This section looks for the biaxial strain in the (010) plane that brings the density of NiRuSiGe (P2_1/m) to 7.860 g/cm³ within 0.020 g/cm³. Each run is a PBEsol calculation in SIESTA 5.4.2. You can pick from 0, +1.5, +3 and +4.5 %, and no other settings are possible for the runs.

We start at +1.5 % and get 7.978 g/cm³. The result so far is too high. Since stretching a crystal usually lowers its density, the next run uses +3 %, which gives 7.858 g/cm³. The result lies within the tolerance, which completes the search. Between the runs, an interpolation puts exactly 7.860 g/cm³ at roughly +2.97 %.